At which share of K replaced by Na does the mean nearest-neighbour distance of K5CuSb2 (R-3m) come to 3.001 Å, within 0.008 Å? Calculations with SevenNet-0 in SevenNet answer the question. The data set contains runs at 0, 20, 60, 80 and 100 % only.

The first run, at 100 %, gives 2.931 Å. A value that is too low at the outermost setting leaves only one direction open. The search therefore tries 60 % next and obtains 3.000 Å. That matches the target of 3.001 Å within the tolerance, and the search ends after two runs.